**The strain along [001] under uniaxial stress required for a chosen transverse strain in Sr2TiSnO6 (I4/m)**

In this exercise, the strain along [001] under uniaxial stress is varied until the transverse strain of Sr2TiSnO6 (I4/m) equals 0.472 % within 0.050 %. The values are calculated with PBEsol using VASP. Runs may be carried out at -1.6, -0.8, +0.8 and +1.6 %, and at no other settings.

A first calculation at +0.8 % gives a value of −0.239 %. Because a crystal that is stretched in one direction usually shrinks across it, a result that is too low tells us on which side of the current setting to look. The next run uses −1.6 % and yields 0.496 %. This value is close enough to 0.472 %, and the search is complete after two runs.